This section searches 13 crystals of space group I-42m for a band gap of 1.62 eV within 0.10 eV, calculating one candidate after another with PBEsol in VASP.

Known volume per atom of the candidates (earlier calculations):

```
candidate   volume per atom (Å³)
LaLuAl2O6                   10.3
NiSi3P4                     17.2
In4GeBi2Te                  35.0
NaScHf2O6                   12.2
Zn2AlAgS4                   19.9
CdCu2SiSe4                  22.0
LuY2ScO6                    13.8
MnCu2PbS4                   20.0
Zn2InAgSe4                  24.7
NaLaSn2O6                   12.9
Cu3PTe4                     25.0
ZnCu2SiSe4                  20.8
NbCu3Te4                    26.2
```

In earlier results for crystals of space group I-42m, the band gap mostly falls as the volume per atom rises: a larger volume per atom goes with a smaller band gap. The candidates are chosen accordingly.

The first run, on Cu3PTe4, yields 0.00 eV. The value is below the target, which calls for a smaller volume per atom. NiSi3P4, at 17.2 Å³, gives 0.27 eV. The result falls short of the target. The next candidate has a smaller volume per atom: LaLuAl2O6 (10.3 Å³), giving 3.77 eV. A linear estimate gives about 14.5 Å³ for the volume per atom required. Among the candidates not yet calculated, LuY2ScO6 is closest at 13.8 Å³. Its result is 1.67 eV. With this result the crystal matches the target of 1.62 eV within the tolerance, and the search stops.